# Finding the strain along [111] under uniaxial stress that gives Si3N4 (I-43d) a chosen mean nearest-neighbour distance

At what strain along [111] under uniaxial stress does the mean nearest-neighbour distance of Si3N4 (I-43d) reach 1.7364 Å, within 0.0005 Å? We answer this with calculations using PET-OMat-S+D3(BJ) in UPET 0.3.1. Only the following settings are available for runs: -1.5, -0.75, 0, +0.75 and +1.5 %.

The first run, at 0 %, gives 1.7450 Å. Here stretching a crystal usually moves its atoms apart. With the value so far too high, that places the next run at -0.75 %, and the result there is 1.7406 Å. A straight line through the last two runs reaches the target at about -1.47 %. The nearest available setting is -1.5 %, which gives 1.7364 Å. Since this is within the tolerance, the search is finished after three runs.

The following table gathers each run mentioned above, arranged in the order in which it was made.

| strain (%) | mean nearest-neighbour distance (Å) |
|---|---|
| 0 | 1.7450 |
| -0.75 | 1.7406 |
| -1.5 | 1.7364 |